The biaxial strain in the (0001) plane at which the volume per atom of In2SbP (R-3m) reaches 24.27 Å³, within 0.03 Å³, is sought by calculations with PBEsol in VASP. Calculations are available for 0, +1, +2 and +3 % only.

The search is started at +1 %, which gives 24.04 Å³. So far the value is too low. +2 % is tried next, since stretching a crystal usually gives it more volume. It gives 24.26 Å³. This result lies within the tolerance, so no further runs are made.